**Selecting from crystals that contain indium by band gap**

This section searches 11 crystals that contain indium for a band gap of 0.9 eV, within 0.1 eV. Each candidate is calculated in turn with LDA in Quantum ESPRESSO. Before these calculations, all structures were relaxed with PBEsol.

For every candidate, the mean atomic mass is already known. It is given in the table below.

```
candidate     structure  mean atomic mass (u)
MgSc2In2CdO8         Pm                  41.7
Al3InNi4          Im-3m                  53.8
Al2InN3              Cm                  35.1
AlIn3N4            Pmm2                  53.4
AlInO3              R32                  38.0
AlGaInN3           P3m1                  42.3
GaInAu4              C2                 162.1
Hf3InN4           Pm-3m                  88.3
Y6GaInC2          Fm-3m                  74.2
In2CdO4          spinel                  58.0
AlIn3AsP3          P3m1                  67.4
```

For crystals that contain indium, earlier results link mean atomic mass and band gap. A higher value of one mostly comes with a lower value of the other. The choice of candidates follows this.

The first candidate is Al3InNi4. Its band gap comes out as 0.0 eV.

Too low a value calls for a lower mean atomic mass. The next candidate is Al2InN3, at 35.1 u. The result is 1.7 eV.

The straight line through the last two results points to a mean atomic mass of about 43.9 u. The next candidate is AlGaInN3, at 42.3 u. Its value is 0.8 eV.

This is within the tolerance. This crystal is the one sought.